Finding the pressure that gives TaBiSe2S2 (P3m1) the wanted mean nearest-neighbour distance

The question here is which pressure gives TaBiSe2S2 (P3m1) a mean nearest-neighbour distance of 2.6368 Å, within 0.0010 Å, and we settled it with PBE+D3(BJ) calculations in VASP 6.6.1. Calculations are available only at 0, 1.5, 3 and 4.5 GPa, so the answer is limited to these settings.

We started at 1.5 GPa, which gives 2.6523 Å. So far the result is too high. Because pressure usually brings the atoms closer together, the search continued with 3 GPa and obtained 2.6441 Å. The last two runs, joined by a straight line, suggest roughly 4.3 GPa, and the nearest setting we could use, 4.5 GPa, yields 2.6366 Å. That is close enough to the target, 2.6368 Å, and the search stops here after three runs.